Goal: a volume per atom of 13.073 Å³ (within 0.020 Å³) for ScIn3O6 (R3), to be reached by adjusting the biaxial strain in the (0001) plane. All runs used PBE in SIESTA. The runs were limited to -2.25, -1.5, -0.75 and 0 %. No other settings were possible.

The first run, at 0 %, gave 13.132 Å³.

Result too high. Because stretching a crystal usually gives it more volume, the search moved to −0.75 %, which returned 13.034 Å³.

The search stopped without success. Runs at the neighbouring settings −0.75 % and 0 % fell on either side of the target, 13.073 Å³, both outside the tolerance. −0.75 % was the closer, with 13.034 Å³. By linear interpolation the target corresponded to about −0.45 %.